This workflow looks for the strain along [001] under uniaxial stress that brings the volume per atom of AlIn5P6 (Cm) to 25.522 Å³, allowing a deviation of 0.020 Å³, and answers the question with SevenNet-0 calculations in SevenNet 0.13.0. The available settings are -1.5, 0, +1.5 and +3 %, and runs at any other setting are not possible.

At −1.5 %, the starting point, the result is 25.251 Å³. It is known that stretching a crystal usually gives it more volume. With the value so far too low, the workflow continues on the side this indicates and calculates +1.5 %, which yields 25.536 Å³. This result lies within the tolerance around the target of 25.522 Å³, so the search stops here after two runs.